# The Fermi velocity of MnNiSb (half-Heusler) as a function of pressure

The study seeks the pressure at which MnNiSb (half-Heusler) has a Fermi velocity of 8.9 ×10⁵ m/s, within 0.1 ×10⁵ m/s. We run r2SCAN in VASP to find it. A relaxation with PBEsol precedes these calculations and fixes the structures. Runs are available at 0, 5, 10, 15 and 20 GPa and at no other setting.

A first calculation at 0 GPa gives 8.2 ×10⁵ m/s. Because the first run sits at an extreme setting and falls short of the target, every remaining candidate lies on one side of it. The next run uses 10 GPa and yields 9.5 ×10⁵ m/s.

A straight line through the last two runs reaches the target at about 5.4 GPa. The nearest available setting, 5 GPa, gives 8.9 ×10⁵ m/s. That meets the target of 8.9 ×10⁵ m/s within the tolerance, and the search stops after three runs.

The next table gives each run from the description above in its original order.

```
pressure (GPa)  mean Fermi velocity (×10⁵ m/s)
0                                          8.2
10                                         9.5
5                                          8.9
```